This entry documents a search among 12 crystals that contain lead for an elastic constant C13 of 9 GPa (tolerance 2 GPa), evaluating candidates individually with PBEsol in SIESTA.

For reference, the mean nearest-neighbour distances of the candidates, taken from earlier calculations, are as follows.

| candidate | mean nearest-neighbour distance (Å) |
|---|---|
| SnPb2Se3 (P-3m1) | 3.0411 |
| ZnPbSeS (P3m1) | 2.5380 |
| ZnAlPb (P4mm) | 2.7726 |
| MgPbSeS (R3m) | 2.7803 |
| K4PbP2 (R-3m) | 3.0426 |
| SiGePb6O2 (P4/mmm) | 2.6859 |
| CaPbP (P-6m2) | 2.9741 |
| Pb2SeS (P4/mmm) | 3.0229 |
| BaPbP (P-6m2) | 3.0909 |
| InPb (R-3m) | 3.4149 |
| NiCu2PbS4 (I-4) | 2.2599 |
| ZnPbS2 (R-3m) | 2.6556 |

The choice of candidate is guided by earlier results for crystals that contain lead: where the mean nearest-neighbour distance is larger, the elastic constant C13 is mostly lower.

The first candidate is ZnPbSeS, with an elastic constant C13 of 21 GPa. The value is above the target. Next comes a crystal with a larger mean nearest-neighbour distance: SiGePb6O2, at 2.6859 Å. Its result is 35 GPa. Contrary to the tendency assumed, SiGePb6O2 gives a result further from the target. Other factors besides the mean nearest-neighbour distance evidently play a part. As the result exceeds the target, the next candidate should have a larger mean nearest-neighbour distance. K4PbP2, with 3.0426 Å, yields 10 GPa. This crystal is the one that was sought, and the search ends here.